The band gap of Y2ZrCdO6 (P2_1/c) as a function of the strain along [100] under uniaxial stress

We look for the strain along [100] under uniaxial stress that brings the band gap of Y2ZrCdO6 (P2_1/c) to 2.181 eV, with a tolerance of 0.010 eV. The calculations use PBE as implemented in VASP. Runs can be carried out at -3, -1.5, 0, +1.5 and +3 % but not in between or beyond these settings.

We start at 0 %, which gives 2.026 eV. Since the result is too low and the direction is not yet known, a second run at +3 % is needed. It yields 1.891 eV. A straight line through the last two runs reaches the target at about -3.4 %. The nearest available setting is -3 %, which gives 2.178 eV. The result falls within the tolerance, which completes the search in three runs.